Which share of Si replaced by Sn brings the lattice parameter c of SiGe (wurtzite) to 6.45 Å, within 0.03 Å, was established by successive r2SCAN calculations with the unnamed code. Only the settings 0, 33.3, 66.7, 83.3 and 100 % can be examined, as the runs are restricted to these values.

The search begins at 66.7 %, where the value is 6.88 Å. The result lies above the target. To find out which way to go, a further run at 100 % was performed, which gives 7.12 Å. Drawing a straight line through the last two points suggests a setting of about 7 %. The calculation at 0 %, the nearest possible value, gives 6.45 Å. That result falls within the tolerance, which brought the search to an end.